### Biaxial strain in the (0001) plane needed for a given minimum direct gap of Al2AsP (P3m1)

The question is at which biaxial strain in the (0001) plane the minimum direct gap of Al2AsP (P3m1) reaches 1.273 eV, within 0.030 eV. Calculations with PBE in Elk answer it. The input structures had been relaxed with PBEsol. Runs are available only at 0, +1.2, +2.4 and +3.6 %.

The first run, at 0 %, gives 1.946 eV.

The starting setting was the most extreme one available. Its value exceeded the target. Settings on the far side do not exist, so the search moved the other way. With +1.2 %, the value is 1.766 eV.

A straight line through the last two results meets the target near +4.5 %. The run at +3.6 % gives 1.269 eV.

No further runs are needed. The tolerance is met.